### Searching crystals of space group Amm2 for a wanted formation energy

Goal: find a crystal among 11 crystals of space group Amm2 with a formation energy of -1.94 eV/atom ± 0.10 eV/atom. Each candidate gets its own PBE run in the unnamed plane-wave code.

For each candidate, the mean nearest-neighbour distance from earlier calculations is as follows.

```
candidate    mean nearest-neighbour distance (Å)
Ag3Au3Sn2                                 2.9271
Ga4AsP3                                   2.3956
Hf3NbO8                                   2.0541
CsLaZrHfO6                                2.2115
Sc6AlGa3N10                               2.1583
VMoO5                                     1.8680
NaScZr2O6                                 2.0391
Co9Rh                                     2.4738
Li4AgAuF10                                1.8889
TiAl2CoAg2                                2.6006
MgGeSnO5                                  1.9579
```

Among crystals of space group Amm2, a larger mean nearest-neighbour distance has mostly gone with a higher formation energy in earlier results, so the search uses that as a guide. First candidate: Co9Rh. Its formation energy comes out at 0.01 eV/atom. The result is above the target, so the next candidate should have a smaller mean nearest-neighbour distance. MgGeSnO5 has 1.9579 Å and comes out at -1.83 eV/atom. A linear estimate from the two most recent results suggests a mean nearest-neighbour distance of approximately 1.9271 Å. The nearest remaining candidate is Li4AgAuF10, with 1.8889 Å, which yields -1.97 eV/atom. This crystal fits the target of -1.94 eV/atom. The search ends here.